This search concerns SiS2 (P4_2/nmc). We want its minimum direct gap to come to 2.41 eV, within 0.01 eV, by choosing the number of layers. Each setting is calculated with r2SCAN+D3(BJ) in GPAW 26.7.0. Settings in between cannot be run. The allowed settings are 1, 2, 3 and 4 layers.

We start at 1 layer. The result is 2.65 eV. The first run sits at one end of the available settings. Its value is too high. Settings on one side remain to be tried. Next comes 3 layers, with a result of 2.41 eV. The target of 2.41 eV is met at 3 layers, with 2.41 eV. In total we made two runs.